Among 16 crystals of three elements, we look for one with a band gap within 0.2 eV of 5.4 eV. Calculations with HSEsol in the unnamed plane-wave code are run for one candidate at a time. All crystal structures had first been relaxed with r2SCAN, and the calculations start from these. For all candidates, the mean atomic mass is known in advance:

```
candidate	structure	mean atomic mass (u)
InSnBi	I4mm	147.50
BaAgAs	P6_3/mmc	106.71
MgZn4O5	C2/m	36.58
Pd3Rh5W	Imm2	113.07
H4NF	P6_3mc	6.17
TiFeO3	R-3	30.34
ZrTi3N4	I4/mmm	36.36
AlGa2N3	C2/m	34.74
Sc6In2O	Fm-3m	57.26
TiAl2Ni	P4/mmm	40.13
NaIO4	I4_1/a	35.65
TaRu3Si2	P4/mmm	90.05
GaB5As6	Cm	47.78
TiSiO4	C2	23.32
Si6GeSn	P-42m	44.98
Sc3In2N5	Immm	43.45
```

Earlier results for crystals of three elements show that those with a higher mean atomic mass mostly have a smaller band gap. This guides the choice.

For the first candidate, Sc3In2N5, the calculation gives 2.0 eV. The value falls short of the target, which points to a crystal with a lower mean atomic mass. H4NF has 6.17 u, and its calculation gives 7.9 eV. The linear estimate from the last two results is a mean atomic mass of about 21.97 u. Of the crystals left, TiSiO4, at 23.32 u, is nearest, and it gives 5.4 eV. No further crystals need to be checked, since this one is within the tolerance of the target.